### Determination of the biaxial strain in the (001) plane yielding a specified in-plane stress for Si2GeO6 (C222)

Calculations with r2SCAN in the unnamed plane-wave code were used to find the biaxial strain in the (001) plane at which Si2GeO6 (C222) attains an in-plane stress of −0.949 GPa, within 0.200 GPa. Only the values -1.6, -0.8, +0.8 and +1.6 % can be sampled in the calculations.

Initially, a value of 1.000 GPa was obtained at +0.8 %.

Because more stretching needs more tensile stress, a value that is too high indicates on which side the next setting should lie. Accordingly, −0.8 % was tried, with a result of −1.005 GPa.

As this falls within the tolerance, no further settings were examined.